An ionisation energy of 5.5 eV, to within 0.1 eV, is sought among 11 films that contain oxygen. Each candidate in turn is calculated with PBEsol in GPAW 26.7.0. The following table lists the band gap of the candidates, drawn from calculations carried out earlier.

```
candidate        crystal structure                   film  band gap (eV)
Li2CdSiO4(100)                C2/m                 14.4 Å            2.0
ZrHfO4(010)                     Pc                  5.0 Å            3.4
Sc2O3(0001)                  P-3m1                 11.1 Å            3.9
BaMgC2O6(11-20)               R-3m                 10.1 Å            3.8
SiCO4(110)                  C222_1                  4.4 Å            6.2
CsInO2(11-20)             P6_3/mmc                  3.4 Å            2.4
BaO2(001)                   I4/mmm                 16.9 Å            2.1
MgO(10-10)                wurtzite                 14.3 Å            2.9
K3S2Cl3O7(010)                   –  8 Å, S at the surface            3.4
LaLuO3(11-20)                 P3m1                  7.5 Å            2.8
Na2SO4(001)                   Fddd                  6.2 Å            4.8
```

Among films that contain oxygen, a larger band gap has mostly gone with a higher ionisation energy in earlier results, and the choice of candidates is guided by this.

First, SiCO4(110) is calculated, giving an ionisation energy of 8.6 eV. Since the result exceeds the target, Sc2O3(0001) is chosen next for its smaller band gap of 3.9 eV. Its value is 7.0 eV. The result is above the target, which points to a crystal with a smaller band gap. LaLuO3(11-20), whose band gap is 2.8 eV, gives 4.2 eV. Since the result falls short of the target, ZrHfO4(010) is chosen next for its larger band gap of 3.4 eV. Its value is 7.2 eV. The last two results, taken on a straight line, point to a band gap of about 3.1 eV. Of those still untried, MgO(10-10) (2.9 eV) lies closest, and it gives 5.5 eV. This crystal matches the target within the tolerance and is the one sought.